Calculations with PBE, performed in CP2K, are used to determine the pressure at which CuPt3 (Pmmm) attains a density of 18.25 g/cm³, within 0.04 g/cm³. The admissible settings for a run are limited to 0, 2.5, 5, 7.5 and 10 GPa.

A first calculation at 0 GPa gives a value of 18.04 g/cm³.
At this stage the result was too low. It is known that pressure raises the density. Accordingly, the search moved to 5 GPa, where the calculated value was 18.43 g/cm³.
The straight line through the two most recent points crosses the target at about 2.7 GPa. A run at 2.5 GPa, the nearest available setting, gives 18.24 g/cm³.
As this is within the tolerance of the target value, no further runs were made. The search required three runs.